At which biaxial strain in the (0001) plane does the maximum zone-centre phonon frequency without LO shift of MoTe2 (P6_3/mmc) reach 277.1 cm⁻¹, to within 0.5 cm⁻¹? We answer this with rev-vdW-DF2 calculations in Quantum ESPRESSO 7.5. Runs are possible only at the following settings: -3, -1.5, 0, +1.5 and +3 %.

The first run, at 0 %, gives 283.5 cm⁻¹. Too high so far, and with one point the direction is unknown. The run at −3 % gives 286.8 cm⁻¹. The last step went the wrong way, so we turn to +1.5 %, on the other side. It gives 280.4 cm⁻¹. A straight line through the last two runs reaches the target at about +3.8 %. The nearest available setting is +3 %, which gives 277.1 cm⁻¹. The result lies within the tolerance, and the search is done after four runs.